Dependence of the mean nearest-neighbour distance of SnPb3Se2S2 (Pmmm) on strain along [100] under uniaxial stress

The task is to locate the strain along [100] under uniaxial stress for which the mean nearest-neighbour distance of SnPb3Se2S2 (Pmmm) equals 2.9615 Å, with a tolerance of 0.0004 Å. All runs use PET-OMAD-S in UPET. Because the runs were restricted to -3, -2, -1 and 0 %, intermediate settings are not considered here.

For the first run, at 0 %, the value obtained is 2.9669 Å.

It is known that stretching a crystal usually moves its atoms apart. With the current value too high, the search therefore continues at -1 %, where the result is 2.9645 Å.

From a straight line through the latest two points, the target is expected at about -2.3 %. The next run therefore uses -2 %, the closest available setting, and yields 2.9613 Å.

That value is acceptable, and the search is complete.